# Selection of a crystal by elastic constant C11 from crystals of space group I-42d

Among 12 crystals of space group I-42d, one with an elastic constant C11 of 230.2 GPa, within 8.0 GPa, was sought. Candidates were calculated one after another with PET-OMat-S in UPET 0.3.1.

The mean nearest-neighbour distance of each candidate was known from earlier calculations and is listed below.

```
candidate  mean nearest-neighbour distance (Å)
ZnGeSb2                                   2.67
NaInS2                                    2.57
Tl2GeTe                                   2.81
LiGaTe2                                   2.69
ZnGeP2                                    2.36
CuGeP2                                    2.29
MgGeN2                                    1.94
ScInN2                                    2.13
AlCuTe2                                   2.61
ZnGeAs2                                   2.48
NaGaSe2                                   2.56
ZnGeN2                                    1.93
```

The search drew on earlier results for crystals of space group I-42d, in which a larger mean nearest-neighbour distance mostly coincided with a lower elastic constant C11.

The first candidate was ZnGeAs2, with a calculated elastic constant C11 of 90.9 GPa.

Since the value fell short of the target, ZnGeN2 was chosen for its smaller mean nearest-neighbour distance of 1.93 Å. Its result was 238.6 GPa.

Linear estimate of the mean nearest-neighbour distance at the target: about 1.96 Å. Nearest remaining candidate: MgGeN2 (1.94 Å). Result: 233.2 GPa.

This was the crystal sought, and the search for 230.2 GPa ended after three runs.